### The mean nearest-neighbour distance of crystals that contain indium: locating a crystal with a wanted value

The task is to find which of 9 crystals that contain indium has a mean nearest-neighbour distance of 2.56 Å, within 0.01 Å. For this, the mean nearest-neighbour distance of one candidate after another is calculated with GFN1-xTB, using tblite 0.8.0.

The mean atomic mass of each candidate is already known and is listed in the following table.

| candidate | structure | mean atomic mass (u) |
|---|---|---|
| AlGaInP3 | Pm | 51 |
| Ga3In2As5 | Imm2 | 81 |
| In6SbAs3P2 | Cm | 91 |
| AlGaIn2As2P2 | Pm | 67 |
| AlGa2InAsP3 | Pm | 56 |
| AlGa6InAs6P2 | Cm | 67 |
| In6As3P2N | P31m | 82 |
| Al2Ga5InSb2P6 | Fmm2 | 59 |
| Al3Ga2In2P7 | I-4m2 | 48 |

Earlier results for crystals that contain indium show that those with a higher mean atomic mass mostly have a larger mean nearest-neighbour distance. This is used to guide the choice of the next candidate.

The calculation is first made for AlGa6InAs6P2, giving 2.44 Å.

The value is too low. The next candidate is therefore In6SbAs3P2, whose mean atomic mass of 91 u is higher, and 2.61 Å is found for it.

By a linear estimate through the last two points, a mean atomic mass of about 84 u would be needed. Of the candidates not yet calculated, In6As3P2N comes nearest, at 82 u, and its result is 2.45 Å.

The search ends without a match. From the results obtained so far and the rule used to guide the search, the wanted crystal is expected to have a mean atomic mass between 82 u and 91 u, but none of the untried candidates falls in that range. The closest result, 2.61 Å, was obtained for In6SbAs3P2.